The aim was a density of 7.51 g/cm³ for MoP (WC type), with a tolerance of 0.01 g/cm³, reached by varying the pressure. All runs were done in VASP at the PBEsol level. Runs were available for 0, 2, 4 and 6 GPa, and only for these.

The run at 6 GPa came first and yielded 7.63 g/cm³. It is known that pressure raises the density. With the value too high, 4 GPa was chosen next and gave 7.58 g/cm³. From the last two runs, a linear estimate placed the target near 1.2 GPa. Since 2 GPa was the closest available setting, it was used, giving 7.51 g/cm³. The result lay within the tolerance of the target, so no further runs were made.